To find which of 11 crystals that contain arsenic has a volume per atom of 26.398 Å³, within 0.300 Å³, we run PET-OMat-S calculations in UPET 0.3.1 on one candidate at a time.

Here are the candidates with their known mean atomic mass:

| candidate | structure | mean atomic mass (u) |
|---|---|---|
| In8As3N5 | Pm | 75.84 |
| GaInAs2 | Cm | 83.60 |
| GaSbAs2 | P-4m2 | 85.33 |
| AlGa2In3As3P3 | P31m | 69.05 |
| Al3AsS3 | R3m | 36.01 |
| B8Sb3As4N | P3m1 | 47.84 |
| Ga4SbAs3 | Cm | 78.18 |
| Al4Sb2AsN | R3m | 55.05 |
| AlGaIn2As4 | Pmm2 | 78.25 |
| AlGa5Sb3As3 | R3 | 80.47 |
| Al3CuAs2Se2 | P-4m2 | 56.53 |

In earlier results for crystals that contain arsenic, the volume per atom mostly rises with the mean atomic mass, so a higher mean atomic mass points to a larger volume per atom. This guides our choice.

1. The calculation for Al4Sb2AsN, the first candidate, gives 23.027 Å³.
2. This lies below the target. A crystal with a higher mean atomic mass comes next, namely AlGa2In3As3P3 (69.05 u), and the result is 25.091 Å³.
3. Fitting a straight line to the last two points suggests a mean atomic mass of about 77.92 u. The candidate closest to that is Ga4SbAs3 (78.18 u): 25.322 Å³.
4. Since the value is too low, the next candidate has a higher mean atomic mass: GaInAs2 with 83.60 u, giving 26.622 Å³.

That is close enough to the target of 26.398 Å³, so this crystal is the answer.